Target: an electron affinity of 3.6 eV, within 0.1 eV, among 10 films that contain sulfur. Each candidate is calculated with PBE in CP2K 2026.2, one after the other. These calculations start from structures relaxed with another method, PBEsol. The table below collects the band gap of all candidates, as obtained in earlier calculations.

<table>
<tr><th>candidate</th><th>crystal structure</th><th>film</th><th>band gap (eV)</th></tr>
<tr><td>Pb4TeSe2S(110)</td><td>P4mm</td><td>6.1 Å</td><td>1.054</td></tr>
<tr><td>Co2GeSeS2(001)</td><td>P2_1</td><td>11.1 Å</td><td>0.174</td></tr>
<tr><td>Pb5Se2S3(11-20)</td><td>R-3m</td><td>8.5 Å</td><td>1.176</td></tr>
<tr><td>PbS2(100)</td><td>I4/mcm</td><td>12.1 Å</td><td>0.297</td></tr>
<tr><td>ZnS(110)</td><td>zinc blende</td><td>15.1 Å</td><td>2.372</td></tr>
<tr><td>Ag2GeS3(010)</td><td>Cmc2_1</td><td>10.4 Å</td><td>0.964</td></tr>
<tr><td>Zn2TeS(11-20)</td><td>R3m</td><td>6.1 Å</td><td>1.802</td></tr>
<tr><td>Ag3PS4(100)</td><td>Pmn2_1</td><td>11.3 Å</td><td>1.808</td></tr>
<tr><td>Pt2TeSe2S(010)</td><td>Cm</td><td>3.8 Å</td><td>0.573</td></tr>
<tr><td>Ge4TeSeS2(010)</td><td>Cm</td><td>5.9 Å</td><td>0.648</td></tr>
</table>

Among films that contain sulfur, a larger band gap mostly goes with a smaller electron affinity, according to earlier results. This guides the choice of candidates.

1. First calculated is Ge4TeSeS2(010). Its electron affinity comes out as 4.3 eV.
2. With the value too high, Ag3PS4(100) follows, with a larger band gap of 1.808 eV. It yields 3.8 eV.
3. Linear estimate from the last two results: a band gap of about 2.272 eV. Nearest candidate left: ZnS(110), with 2.372 eV, giving 3.7 eV.

The value meets the target 3.6 eV within the tolerance, so this crystal is the result of the search.